# A wanted gap between filled and empty levels among point defects in crystals that contain silicon

Task: among 10 point defects in crystals that contain silicon, find one with a gap between filled and empty levels of 1.59 eV, within 0.06 eV. I compute one candidate at a time, using r2SCANh in the unnamed code. From previous calculations, the candidates have the following distances to the site's neighbours:

```
candidate   crystal structure                      defect  mean distance to neighbours (Å)
BaSi2                    Pnma  Zn-doped, cell of 48 atoms                           2.7087
SiO2                    I-42d                    6.25% Fe                           1.7638
Si3N4                  P6_3/m                    4.17% Nb                           1.9727
ZnAg2SiO4                  Pc  Cd-doped, cell of 32 atoms                           2.1512
WSi2                   P6_222  Ge-doped, cell of 27 atoms                           2.6372
Sr3SiO                   Pnma   S-doped, cell of 40 atoms                           2.7998
Si2N2O                 Cmc2_1  Mo-doped, cell of 60 atoms                           1.9349
MgSiN2                 Pna2_1                    12.5% Sb                           2.4016
SiC               zinc blende   O-doped, cell of 54 atoms                           2.0047
ZnCu2SiSe4             Pmn2_1                    12.5% Cd                           2.6318
```

Among point defects in crystals that contain silicon, a larger distance to the site's neighbours has mostly gone with a smaller gap between filled and empty levels in earlier results. This guides my choice.

Starting with Zn-doped BaSi2: 1.20 eV. Too low a result was obtained, and the next candidate, ZnCu2SiSe4 with 12.5% Cd, was picked for its smaller distance to the site's neighbours of 2.6318 Å. Its result is 1.63 eV. That matches 1.59 eV, so the search ends here.